# Setting the share of Sc replaced by Al to reach a wanted volume per atom for ScN (rock salt)

Here is a search problem. For ScN (rock salt), at which share of Sc replaced by Al does the volume per atom come to 9.2 Å³ within 0.2 Å³? The runs use SevenNet-0 in SevenNet 0.13.0. For this exercise, a calculation can be done at 0, 25, 50, 75 and 100 %, but not in between or beyond these values.

We start at 50 %. The result is 10.1 Å³. Too high so far. To see which way the value moves, we make a second run at 0 %, which gives 11.5 Å³. From the last two results, a straight line suggests about 82 %. So we try 75 %, the nearest available setting. The result is 9.3 Å³. That is within the tolerance of the target, so no further runs are needed.